The pressure of GaAs (zinc blende) should reach 3.1 GPa, within 0.4 GPa. The isotropic strain needed for this is found from PBE calculations in the unnamed plane-wave code. Calculations are available only at the following settings: -3, -2.5, -2, -1.5, -1, -0.5, +1, +1.5, +2, +2.5 and +3 %.

A first run is made at +1 %. It gives -1.7 GPa. Because compressing the lattice raises the pressure and the value so far is too low, -1.5 % is the setting to try next. It gives 3.1 GPa. The result meets the target of 3.1 GPa within the tolerance, so no further run is needed. The search took two runs.